**Screening crystals that contain aluminium for a target Debye temperature**

We search 15 crystals that contain aluminium for one with a Debye temperature of 425 K to within 20 K, computing each candidate in turn with PET-OMat-S+D3(BJ) in UPET.

The following table gives the known mean atomic mass of every candidate.

```
candidate   structure  mean atomic mass (u)
Al2InSbP2        Imm2                  58.7
AlIn3N4         P-43m                  53.4
Al3SbAsP           Cm                  51.4
Al3InN4         P-43m                  31.5
GaAl3As4        P-43m                  56.3
Al2InSbAs2       Imm2                  73.4
Al2GaAs3           Cc                  58.1
LiAl5S8         F-43m                  28.5
Sc4AlInN6        Cmmm                  33.8
AlGaCu2Te4        I-4                  91.8
AlP              R-3m                  29.0
Al2GaAsP2       I-4m2                  43.4
Al5B2P7          Imm2                  26.7
SrAlGeH          P3m1                  47.1
Sc3AlIn2N6       P2/m                  39.6
```

Earlier results for crystals that contain aluminium show that a higher mean atomic mass mostly goes with a lower Debye temperature, which guides the choice of candidates.

First, GaAl3As4 is calculated, yielding 363 K.

The result falls short of the target. We turn to Al3SbAsP, whose mean atomic mass is lower at 51.4 u, and obtain 368 K.

The value is too low. Next comes Al2GaAsP2, with a lower mean atomic mass of 43.4 u, giving 435 K.

No further candidates need to be examined, since this crystal meets the tolerance.